A search was made for the pressure at which the density of HfNb5CN5 (P3m1) equals 9.20 g/cm³ to within 0.03 g/cm³, using r2SCAN as implemented in VASP. Calculations are available only at 0, 4, 8 and 12 GPa, so the search is confined to these settings.

The value obtained at 0 GPa, the starting point, is 9.11 g/cm³. It is known that pressure raises the density. As the result so far was too low, the search continued with 8 GPa, yielding 9.37 g/cm³. A straight line through the last two results reaches the target at about 2.8 GPa. The nearest available setting is 4 GPa, which gives 9.25 g/cm³. The search ended without a suitable setting. The target of 9.20 g/cm³ lies between the results for the neighbouring settings 0 GPa and 4 GPa, but neither comes within the tolerance. The closer of the two is 4 GPa, with 9.25 g/cm³, and a straight line between the two results reaches the target at about 2.6 GPa.

The runs described above are listed in the following table in the order in which they were carried out.

| pressure (GPa) | density (g/cm³) |
|---|---|
| 0 | 9.11 |
| 8 | 9.37 |
| 4 | 9.25 |